The task is to find out at which pressure the lattice parameter a of Au4NCl (I-4m2) equals 6.815 Å, within 0.009 Å, using calculations with LDA in SIESTA. For this question, the runs are limited to 0, 4, 8 and 16 GPa. Other settings cannot be computed here.

The first run, at 0 GPa, gives 6.982 Å. The value so far is too high. Since pressure usually shortens the lattice parameters, the next run uses 8 GPa, and it gives 6.875 Å. A linear estimate based on the last two runs points to about 12.5 GPa. At 16 GPa, the nearest available setting, the result is 6.809 Å. Good, that lies within the tolerance of the target value. The search ends here.